**Search over pressure for a wanted band gap of BaSrO2 (P4/mmm)**

This workflow looks for the pressure that brings the band gap of BaSrO2 (P4/mmm) to 2.02 eV, allowing a deviation of 0.02 eV, and answers the question with PBEsol calculations in VASP. No runs can be made between the listed settings, which are 0, 3, 6 and 12 GPa.

Starting at 12 GPa, the workflow obtains 1.54 eV. With the starting setting at the edge of what is available and its result below the target, the search can only proceed in one direction. It moves to 6 GPa, where the calculation returns 1.78 eV. From the last two points, a linear estimate places the target at roughly 0.0 GPa. The run at 0 GPa, the closest setting on offer, returns 2.03 eV. With this, the target of 2.02 eV is met within the tolerance, and no further runs are needed.